**Finding the biaxial strain in the (001) plane that gives ZrHf4C2N3 (Imm2) a chosen volume per atom**

At which biaxial strain in the (001) plane does the volume per atom of ZrHf4C2N3 (Imm2) come to 12.7 Å³, within 0.1 Å³? The following runs with PBE in VASP 6.6.1 settle this. The available settings are -3, -1.5, 0, +1.5 and +3 %. Calculations at any other setting cannot be requested.

At 0 %, the first calculation gives 12.1 Å³. So far the result is too low, and stretching a crystal usually gives it more volume. The search therefore moves to +1.5 %, on the side that corrects this, and obtains 12.4 Å³. A linear estimate based on the last two runs points to about +3.0 %. At +3 %, the closest setting available, we obtain 12.7 Å³. Since this is close enough to 12.7 Å³, within the tolerance, no further runs are needed. The search took three runs in total.